Which of 12 crystals of space group R3m has an effective electron mass of 0.89 mₑ, within 0.03 mₑ? The effective electron mass is calculated with PBE in Quantum ESPRESSO 7.5, one candidate at a time. Each candidate has a minimum direct gap from earlier calculations. These are listed below.

| candidate | minimum direct gap (eV) |
|---|---|
| KNbO3 | 3.36 |
| Zn7Te5Se2 | 0.54 |
| Al2In2AsP3 | 1.21 |
| Al3InAs4 | 0.77 |
| Ge4SnTe4S | 0.66 |
| Y2Sc2GaN5 | 1.18 |
| Cd4HgS5 | 0.49 |
| CsNbO3 | 3.72 |
| Zn3Cd2SeS4 | 1.19 |
| Ga4InN5 | 0.54 |
| Li2Zn2AsP | 0.92 |
| Al2CS | 1.81 |

Previous results on crystals of space group R3m indicate that the effective electron mass is mostly larger when the minimum direct gap is larger. This trend directs the search. The calculation for CsNbO3 comes first and yields 1.66 mₑ. Since the value is above the target, the search moves to a smaller minimum direct gap. Al2CS, at 1.81 eV, yields 0.33 mₑ. Below target, so the next candidate is KNbO3, with a larger minimum direct gap of 3.36 eV. It gives 0.91 mₑ. This crystal is the one sought, and the search stops after three runs.